Tuning the mean nearest-neighbour distance of Si2GeC (P3m1) by thickness of a film with (11-20) faces

At what thickness of a film with (11-20) faces does Si2GeC (P3m1) have a mean nearest-neighbour distance of 1.9971 Å, to within 0.0040 Å? I find out with calculations in the unnamed code, using r2SCAN. The available settings are limited to 3.5, 5.2, 6.9 and 8.7 Å. No other settings can be run.

At 5.2 Å the result is 1.9798 Å. This lies too low, but from one point I cannot tell which way the setting should move. A second run at 3.5 Å gives 1.9148 Å. The direction was wrong. At 6.9 Å, on the opposite side, the result is 1.9831 Å. That moved toward the target without reaching it. I continue in the same direction to 8.7 Å and get 1.9989 Å. This meets the target of 1.9971 Å within the tolerance, so no further run is needed.